Selecting one of the films that contain aluminium by its surface energy

To find a surface energy of 0.783 J/m², within 0.060 J/m², among 11 films that contain aluminium, I ran MACE-MPA-0+D3(BJ) calculations in MACE 0.3.16 for one candidate after another.

Earlier calculations provide the mean nearest-neighbour distance for every candidate, as shown in the following table.

| candidate | crystal structure | film | mean nearest-neighbour distance (Å) |
|---|---|---|---|
| Al4GaSb5(11-20) | R3m | 6.5 Å | 2.64 |
| TaAlO4(100) | C2/m | 5.8 Å | 1.85 |
| GaAlN2(11-20) | P3m1 | 4.8 Å | 1.85 |
| GaAlP2(100) | Pmn2_1 | 3.8 Å | 2.30 |
| Al3SbAsP(010) | Cm | 4.1 Å | 2.38 |
| Al3P2N(11-20) | P3m1 | 3.6 Å | 2.08 |
| Sc3Al2N5(001) | Immm | 22.8 Å | 2.09 |
| Al4GeO8(001) | C2/m | 7.6 Å | 1.79 |
| Al2CO(11-20) | P-6m2 | 6.9 Å | 1.93 |
| Al2Ga2SiO8(001) | C2/m | 22.5 Å | 1.81 |
| AlP(110) | zinc blende | 9.7 Å | 2.32 |

The choice of the next candidate is guided by earlier results for films that contain aluminium, in which a larger mean nearest-neighbour distance mostly coincided with a lower surface energy.

1. The calculation for TaAlO4(100), the first candidate, gives 0.857 J/m².
2. That is too high, so the next candidate should have a larger mean nearest-neighbour distance: Al2CO(11-20), at 1.93 Å. It gave 1.643 J/m².
3. For Al2CO(11-20), the outcome departed from the target instead of approaching it, indicating that the mean nearest-neighbour distance is only a rough guide. Since the result is above the target, I chose a crystal with a larger mean nearest-neighbour distance, namely GaAlP2(100) (2.30 Å), which gave 0.934 J/m².
4. A linear estimate from the last two points places the target near a mean nearest-neighbour distance of 2.38 Å. The closest remaining candidate is Al3SbAsP(010), at 2.38 Å, which yielded 0.782 J/m².

With this result, the crystal sought has been found, after four runs.